The question was which of 16 crystals that contain aluminium has a minimum direct gap of 3.332 eV, within 0.200 eV. We calculated the minimum direct gap for one candidate at a time with PBE in the unnamed code. Earlier calculations had given the mean nearest-neighbour distance for every candidate, as shown in the following table.

```json
[
  {"candidate": "La2Al3BiO9 (P-3m1)", "mean nearest-neighbour distance (Å)": 2.057},
  {"candidate": "AlGa5As6 (R3)", "mean nearest-neighbour distance (Å)": 2.482},
  {"candidate": "AlInO3 (R-3c)", "mean nearest-neighbour distance (Å)": 1.963},
  {"candidate": "Al3In2As5 (C2)", "mean nearest-neighbour distance (Å)": 2.518},
  {"candidate": "Al3Ga2BN6 (Cm)", "mean nearest-neighbour distance (Å)": 1.805},
  {"candidate": "Al3As2P (P3m1)", "mean nearest-neighbour distance (Å)": 2.430},
  {"candidate": "YSc4AlN6 (C2)", "mean nearest-neighbour distance (Å)": 2.209},
  {"candidate": "InAlSb2 (R3m)", "mean nearest-neighbour distance (Å)": 2.737},
  {"candidate": "AlBiO3 (cubic perovskite)", "mean nearest-neighbour distance (Å)": 2.054},
  {"candidate": "Al2O3 (R-3c)", "mean nearest-neighbour distance (Å)": 1.874},
  {"candidate": "ZnAlInO4 (R3m)", "mean nearest-neighbour distance (Å)": 1.967},
  {"candidate": "GaAl3As4 (R3m)", "mean nearest-neighbour distance (Å)": 2.481},
  {"candidate": "Sc2AlGaO6 (R3)", "mean nearest-neighbour distance (Å)": 1.952},
  {"candidate": "La2ScAlO6 (P-6m2)", "mean nearest-neighbour distance (Å)": 2.060},
  {"candidate": "ScAlIn2N4 (Cm)", "mean nearest-neighbour distance (Å)": 2.020},
  {"candidate": "LaLuAl2O6 (I-42m)", "mean nearest-neighbour distance (Å)": 2.007}
]
```

Earlier results had shown that, for crystals that contain aluminium, the mean nearest-neighbour distance and minimum direct gap mostly move in opposite directions, a larger mean nearest-neighbour distance going with a smaller minimum direct gap. This informed the choice.

A first calculation for GaAl3As4 gave 1.062 eV. Too low. The next candidate, La2ScAlO6, had a smaller mean nearest-neighbour distance of 2.060 Å and came out at 3.336 eV. This was the crystal we were looking for, so the search ended after two runs.